# Choosing among crystals of space group P-6m2 by basal-plane thermal expansion coefficient at 300 K

Which crystal has a basal-plane thermal expansion coefficient at 300 K of 6.6 ×10⁻⁶/K, within 0.5 ×10⁻⁶/K? There are 9 crystals of space group P-6m2 to choose from. We calculate the basal-plane thermal expansion coefficient at 300 K for one at a time, with PET-OMAD-S in UPET 0.3.1. Start with what is known. Earlier calculations give the following bulk moduli for the candidates.

```
candidate,bulk modulus (GPa)
Al2CuAg,105
ZrHfN2,236
TiNbN2,272
BaLiAs,35
BaAgAs,49
VWN2,337
SiC,191
NiIrRu2,303
NiRu3,290
```

Earlier results for crystals of space group P-6m2 show that those with a higher bulk modulus mostly have a smaller basal-plane thermal expansion coefficient at 300 K. We use this to choose the next candidate.

For NiRu3, the first candidate, we get 5.6 ×10⁻⁶/K. Too low. We move to a lower bulk modulus and choose TiNbN2 (272 GPa). This gives 6.7 ×10⁻⁶/K. This matches the target of 6.6 ×10⁻⁶/K, so this crystal is the answer.